In this exercise, the density of states near the Fermi level of 13 crystals that contain platinum is calculated one at a time with RPBE in SIESTA 5.4.2 until one comes within 0.060 states/eV per atom of 1.128 states/eV per atom.

Below, the known mean atomic mass of each candidate is listed:

```json
[
  {"candidate": "Al2Pt (antifluorite)", "mean atomic mass (u)": 83},
  {"candidate": "Pt3W (I4/mmm)", "mean atomic mass (u)": 192},
  {"candidate": "TiCuPtW (P4mm)", "mean atomic mass (u)": 123},
  {"candidate": "FeNiPt2 (P4/mmm)", "mean atomic mass (u)": 126},
  {"candidate": "Pd4PtRuSi3 (Pm)", "mean atomic mass (u)": 90},
  {"candidate": "CoPd4PtSi3 (Pm)", "mean atomic mass (u)": 85},
  {"candidate": "NiPtSi (Amm2)", "mean atomic mass (u)": 94},
  {"candidate": "Pt2Si (I4/mmm)", "mean atomic mass (u)": 139},
  {"candidate": "PtRh (R-3m)", "mean atomic mass (u)": 149},
  {"candidate": "Ga2Pt (antifluorite)", "mean atomic mass (u)": 112},
  {"candidate": "FePt (CsCl type)", "mean atomic mass (u)": 125},
  {"candidate": "PdPtSi (Pm)", "mean atomic mass (u)": 110},
  {"candidate": "PdPt3 (Cu3Au type)", "mean atomic mass (u)": 173}
]
```

For crystals that contain platinum, the mean atomic mass and the density of states near the Fermi level mostly rise together in earlier results, with a higher mean atomic mass going with a higher density of states near the Fermi level. The choice below follows this. As a first candidate, FePt gives 1.369 states/eV per atom. Too high. A lower mean atomic mass is needed, so Ga2Pt (112 u) is next, giving 0.435 states/eV per atom. A straight line through the last two results puts the target at a mean atomic mass of about 122 u. Among the candidates left, TiCuPtW comes nearest (123 u), and it gives 1.128 states/eV per atom. Since the result lies within the tolerance, the search is over and this crystal is the one sought.